Here the goal is a lattice parameter b of 3.7943 Å for TaCoRhRu (Pmmm), to within 0.0020 Å, by adjusting the pressure. I did the calculations with PBE in GPAW 26.7.0. The only settings I can do runs at are 0, 2.5, 5 and 7.5 GPa.

At 0 GPa the first calculation gives 3.8204 Å. The current value is too high. I went to 2.5 GPa because pressure usually shortens the lattice parameters, and that run returned 3.8076 Å. The straight line through the last two results hits the target around 5.1 GPa. The closest setting is 5 GPa, and that gives 3.7954 Å. That meets the target within the tolerance, after three runs.